Finding a crystal with a given volume per atom among crystals of space group I-4

Using r2SCAN in VASP, we calculate the volume per atom of 12 crystals of space group I-4 one at a time until we find one that reaches 23.54 Å³ within 0.60 Å³. The mean atomic mass of each candidate is known beforehand and is listed below.

```
candidate    mean atomic mass (u)
ZrHfTiSiO8                  39.47
Be2SiGeP4                   30.33
Zn2GaAgS4                   54.57
BPSe4                       59.61
GaInCuAgSe4                 83.98
AlCd2CuSe4                  78.90
Li2ZnSnS4                   40.78
TiGeO4                      30.75
MgAg2SnTe4                 108.64
HfSnS4                      70.91
SiPbO4                      49.88
BSbO4                       32.76
```

Since earlier results for crystals of space group I-4 mostly pair a higher mean atomic mass with a larger volume per atom, we can use the mean atomic mass to steer the search among these candidates.

The first candidate is GaInCuAgSe4, and the calculation gives a volume per atom of 24.72 Å³.

Since the result is too high, HfSnS4 comes next. Its mean atomic mass of 70.91 u is lower. The calculation gives 29.23 Å³.

Against the rule of thumb, the result for HfSnS4 moved away from the target, so the mean atomic mass alone does not settle the matter. We proceed with the next step. As the last result is too high, we pick Zn2GaAgS4, whose mean atomic mass of 54.57 u is lower, and find 20.47 Å³.

By a linear estimate from the last two results, the target should lie at a mean atomic mass of about 60.30 u. The candidate left that comes nearest is BPSe4, with 59.61 u, and its result is 23.16 Å³.

Since this is within the tolerance of the target, this crystal is the one we were looking for.